To find the strain along [11-20] under uniaxial stress that brings the volume per atom of Sc2O3 (R3m) to 12.571 Å³ within 0.005 Å³, runs with CHGNet 0.3.0 in the chgnet package are made at several settings. Runs could be performed at -2.4, -1.2, 0, +1.2 and +2.4 % and at no other settings.

At 0 %, the first run yields 12.542 Å³.

The value so far was too low. Since stretching a crystal usually gives it more volume, the next run moved to +1.2 %, which gave 12.571 Å³. That result is within the tolerance, and no further runs were needed.